### Finding the biaxial strain in the (0001) plane that gives GaInSeS (P3m1) a chosen band gap

The question is which biaxial strain in the (0001) plane brings the band gap of GaInSeS (P3m1) to 0.32 eV, within 0.04 eV. Runs with PBE+D3(BJ) in GPAW are used to find it. Only the settings -2.4, -1.2, 0, +1.2 and +2.4 % are accessible in the calculations.

A first calculation is made at 0 %. It yields 0.68 eV. This value is too high. A single run does not show which way to go, so a second run is made at -2.4 %. It gives 1.12 eV. A linear estimate puts the target at roughly +2.0 %. The nearest setting, +2.4 %, gives 0.30 eV. The result meets the target of 0.32 eV within the tolerance. No further run is needed, and the search ends after three runs.

The complete set of runs is given below in the order of execution.

```json
[
  {"strain (%)": 0, "band gap (eV)": 0.68},
  {"strain (%)": -2.4, "band gap (eV)": 1.12},
  {"strain (%)": 2.4, "band gap (eV)": 0.30}
]
```